# Matching a wanted bulk modulus with one of the crystals of three elements

The task: among 10 crystals of three elements, find one with a bulk modulus of 264.73 GPa, within 9.00 GPa. Each candidate takes a PBEsol calculation in VASP, run one after another. Earlier calculations give the mean nearest-neighbour distance of each candidate:

\begin{tabular}{lrr}
\hline
candidate & structure & mean nearest-neighbour distance (Å) \\
\hline
BaZrO3 & cubic perovskite & 2.264 \\
NbCrC2 & P4/mmm & 2.137 \\
ScAgS2 & P3m1 & 2.477 \\
PdPtAs4 & C2 & 2.422 \\
Hg4Se3S & Pm & 2.604 \\
Ba2Se3S & P1 & 2.636 \\
Ba2TeS5 & Cmm2 & 2.506 \\
ZrSi5N8 & F-43m & 1.860 \\
CaHgF4 & P4/mmm & 2.364 \\
CoRu3Si8 & Pm-3m & 2.322 \\
\hline
\end{tabular}

Earlier results for crystals of three elements show that those with a larger mean nearest-neighbour distance mostly have a lower bulk modulus. We use this to guide the choice.

We start with PdPtAs4. Its bulk modulus comes out as 96.57 GPa.

The result is below the target, so we move to a smaller mean nearest-neighbour distance. The crystal ZrSi5N8, at 1.860 Å, gives 269.39 GPa.

That meets the target: ZrSi5N8 gives 269.39 GPa. The search took two runs.